The task is to identify, among 10 crystals of the CsCl type that contain palladium, one with a bulk modulus of 59.38 GPa within 3.00 GPa. Calculations with PET-OMAD-S in UPET are carried out for one candidate at a time.

For each candidate, the mean nearest-neighbour distance has been determined in earlier calculations. These values are as follows.

<table>
<tr><th>candidate</th><th>mean nearest-neighbour distance (Å)</th></tr>
<tr><td>CuPd</td><td>2.5646</td></tr>
<tr><td>LiPd</td><td>2.5449</td></tr>
<tr><td>ScPd</td><td>2.8276</td></tr>
<tr><td>InPd</td><td>2.8126</td></tr>
<tr><td>CaPd</td><td>3.0027</td></tr>
<tr><td>LuPd</td><td>2.9404</td></tr>
<tr><td>AlPd</td><td>2.6346</td></tr>
<tr><td>PdSi</td><td>2.6212</td></tr>
<tr><td>BePd</td><td>2.4234</td></tr>
<tr><td>GaPd</td><td>2.6520</td></tr>
</table>

Among crystals of the CsCl type that contain palladium, earlier results indicate that a larger mean nearest-neighbour distance mostly goes with a lower bulk modulus. The selection of candidates is guided accordingly.

The first candidate is CuPd, whose bulk modulus comes out as 167.92 GPa. The last result is too high, so a crystal with a larger mean nearest-neighbour distance was taken next: CaPd, with a mean nearest-neighbour distance of 3.0027 Å. It gave 59.66 GPa. This crystal meets the requirement, and the search is accordingly closed.